Starting from 13 crystals that contain silicon, candidates were calculated one by one with GLLB-SC in GPAW to find one with a band gap of 1.461 eV, within 0.300 eV. The crystal structures had been relaxed with PBEsol before these calculations. The following table lists the mean atomic mass of each candidate, which was known before any calculation.

| candidate | mean atomic mass (u) |
|---|---|
| SiGeO4 (C2) | 27.45 |
| SiSnSe4 (C2) | 77.11 |
| SiGeS4 (I-4) | 38.16 |
| SiGe4SnN8 (R3m) | 39.24 |
| SiGeO4 (P6_3mc) | 27.45 |
| ZrSiC2 (P6_3mc) | 35.83 |
| Si7Ge5 (Cm) | 46.65 |
| ZrSi4GeN8 (Pm) | 27.73 |
| MgSiO3 (C2/m) | 20.08 |
| Si3Ge (Pmn2_1) | 39.22 |
| ZrSiO4 (Cmmm) | 30.55 |
| SnSiO4 (Pmn2_1) | 35.13 |
| Si2SnO6 (C222) | 30.10 |

The choice of the next candidate was guided by earlier results for crystals that contain silicon: in these, a higher mean atomic mass was mostly found together with a smaller band gap. Si3Ge was taken as the first candidate. Its band gap was 0.958 eV. The result was below the target, and the next candidate was chosen with a lower mean atomic mass. This was SnSiO4 (35.13 u), which gave 4.278 eV. Since the value was too high, SiGeS4 was calculated next, as its mean atomic mass of 38.16 u was higher. The result was 3.918 eV. The search ended without a match. Based on the results obtained and the rule that guided the search, the wanted crystal was expected to have a mean atomic mass between 38.16 u and 39.22 u, but none of the untried candidates fell in that range. The closest result was that of Si3Ge, at 0.958 eV.